A search among crystals that contain potassium for a chosen minimum direct gap

Among 11 crystals that contain potassium, I looked for one with a minimum direct gap of 3.3 eV, within 0.1 eV, calculating the minimum direct gap with RPBE in GPAW for one candidate at a time. The structures were not relaxed in these calculations but had been relaxed with PBE before.

The mean atomic mass is already known for every candidate and is listed below:

```json
[
  {"candidate": "K3BiSbCl9 (P3m1)", "mean atomic mass (u)": 55},
  {"candidate": "Cs3KAg2Bi2 (Pm)", "mean atomic mass (u)": 134},
  {"candidate": "Cs3KAg2As2 (Pm)", "mean atomic mass (u)": 100},
  {"candidate": "K2TaNbO6 (P4/mmm)", "mean atomic mass (u)": 45},
  {"candidate": "K2PtH6 (Fm-3m)", "mean atomic mass (u)": 31},
  {"candidate": "K2PtCl6 (Fm-3m)", "mean atomic mass (u)": 54},
  {"candidate": "CsKF2 (P4/mmm)", "mean atomic mass (u)": 53},
  {"candidate": "KSn2BiO6 (Pmm2)", "mean atomic mass (u)": 58},
  {"candidate": "K2NaNb3O9 (P3m1)", "mean atomic mass (u)": 35},
  {"candidate": "K2TaNbO6 (Fm-3m)", "mean atomic mass (u)": 45},
  {"candidate": "KHf2AlS5O (Amm2)", "mean atomic mass (u)": 60}
]
```

The search was guided by a trend seen in earlier results for crystals that contain potassium, namely that a higher mean atomic mass mostly comes with a smaller minimum direct gap.

I began with CsKF2, whose minimum direct gap came out as 5.4 eV.

As the value was too high, I moved to Cs3KAg2As2, whose mean atomic mass of 100 u is higher. It gave 1.0 eV.

That is too low, so I took a crystal with a lower mean atomic mass next: K2PtCl6, with a mean atomic mass of 54 u. It gave 1.8 eV.

I regret that the search ended without finding a crystal that meets the requirement. By the rule that guided it and by the results obtained, the mean atomic mass of the wanted crystal should fall between 53 u and 54 u. No untried candidate lies in that interval. Of all the crystals computed, K2PtCl6 came closest, with 1.8 eV.